Searching among crystals of space group F-43m for a prescribed band gap

The band gap is to be calculated, candidate by candidate, for 11 crystals of space group F-43m until one matches 2.101 eV within 0.200 eV. All runs use r2SCAN in VASP 6.6.1. Earlier calculations give the mean nearest-neighbour distance of each candidate:

| candidate | mean nearest-neighbour distance (Å) |
|---|---|
| SrCaZrSnO6 | 2.20 |
| KBaNbSnO6 | 2.18 |
| CaMgFeH6 | 1.75 |
| CsClO4 | 1.76 |
| SrCaZrHfO6 | 2.22 |
| AlNiAgRu | 2.61 |
| CsRbAgBiF6 | 2.48 |
| CsRbPtCl6 | 2.62 |
| BaCaZrTiO6 | 2.15 |
| Zn2GaPt | 2.66 |
| GeSn14C | 2.61 |

Among crystals of space group F-43m, previous calculations indicate that those with a larger mean nearest-neighbour distance tend to have a smaller band gap. The search uses this trend. First, CsClO4 is calculated, yielding 6.315 eV. To lower the result, the search moves to a larger mean nearest-neighbour distance with CsRbAgBiF6 (2.48 Å), which gives 2.986 eV. Since the value lies above the target, we choose CsRbPtCl6, a crystal with a larger mean nearest-neighbour distance (2.62 Å). It returns 2.196 eV. The search concludes with this crystal, which matches the target.